Here the biaxial strain in the (0001) plane serves as the setting to be tuned. The goal is a mean nearest-neighbour distance of 1.770 Å for MgSiN2 (R3m), within 0.002 Å, as calculated with LDA in Quantum ESPRESSO 7.5. The available runs cover the settings -1.5, 0, +1.5 and +3 %. No other setting can be run.

The search begins at +3 %, which gives 1.792 Å. The value obtained so far was too high. It is known that stretching a crystal usually moves its atoms apart. The next run therefore used +1.5 %, on the side this points to. It gave 1.782 Å. A linear estimate from the last two results points to about −0.3 %. The run at 0 %, the closest available setting, gives 1.771 Å. The result meets the target of 1.770 Å within the tolerance. No further run is needed, and the search ends after three runs.